We look for a density of 5.9 g/cm³, within 0.1 g/cm³, among 11 crystals that contain oxygen. The density is calculated with r2SCAN in VASP, one candidate at a time.

Each candidate comes with a known mean atomic mass, listed here:

```
candidate,mean atomic mass (u)
Ca2CuO3 (Immm),31.9
SrHf2Si6PbO18 (P312),39.6
Zr3WO8 (P1),48.8
HfTiO4 (P-4m2),48.4
Zr2SnPb3O9 (Cmmm),71.1
Ga2Cd4AgAuO8 (C2),63.9
Ge2SnO3 (P4/mmm),52.0
VMnO4 (Cmmm),28.3
Ba2LaNbCu2O8 (P4/mmm),54.4
MgCdWGeO6 (R3),48.9
CdTiO3 (R-3),41.7
```

Earlier results give us a rule of thumb for crystals that contain oxygen. When the mean atomic mass is higher, the density is mostly higher too. This guides which candidate we try. Our first calculation is for Zr3WO8. It gives 7.1 g/cm³. Too high. The next candidate should have a lower mean atomic mass. We choose SrHf2Si6PbO18, whose mean atomic mass is 39.6 u, and get 4.8 g/cm³. A linear estimate through the last two points gives a mean atomic mass of about 44.0 u. Among the remaining crystals, CdTiO3 is nearest (41.7 u). We get 5.8 g/cm³. So the search ends here, after three runs. This is the crystal we wanted.